The question was which of 12 crystals that contain niobium comes to a density of states near the Fermi level of 0.34 states/eV per atom, within 0.02 states/eV per atom. I calculated the density of states near the Fermi level one candidate at a time with PBE in FLEUR. The crystal structures themselves had been relaxed beforehand with r2SCAN.

For every candidate the mean atomic mass was already available, as the table below shows.

```
candidate,structure,mean atomic mass (u)
NbAg,P4/nmm,100.39
TaNbC2,P-6m2,74.47
NbV2CN2,Pm,39.14
NbWC2,Pmm2,75.19
Ti3NbSi2Ge2,Pmmm,54.74
NbPt2Mo5,P-4m2,120.35
NbW2Si5Ge,Cm,74.85
NbB2,P6/mmm,38.18
NbN,rock salt,53.46
TaNb2C3,Immm,67.13
ZrNbSi2,Pmmm,60.08
NbP2,P6/mmm,51.62
```

Earlier results for crystals that contain niobium show that those with a higher mean atomic mass mostly have a higher density of states near the Fermi level, and I used this to guide the choice.

1. The first candidate was Ti3NbSi2Ge2, with a density of states near the Fermi level of 0.61 states/eV per atom.
2. That is too high, so next I took a crystal with a lower mean atomic mass: NbB2, whose mean atomic mass is 38.18 u. It gave 0.34 states/eV per atom.

That makes this crystal the one being looked for, and the search stops here.